Task: find the biaxial strain in the (001) plane that gave B2PN (Cm) a volume per atom of 8.948 Å³, to within 0.020 Å³. The calculations were done with MACE-MPA-0 in MACE 0.3.16. The available settings were -1.5, -0.75, 0, +0.75 and +1.5 %, and no calculations were made between or beyond them.

A first run was made at 0 %. It gave 8.873 Å³. At this stage the value was too low. It is known that stretching a crystal usually gives it more volume. The search therefore continued with +0.75 %, and the result was 8.953 Å³. With the result inside the tolerance around the target of 8.948 Å³, the search finished after two runs.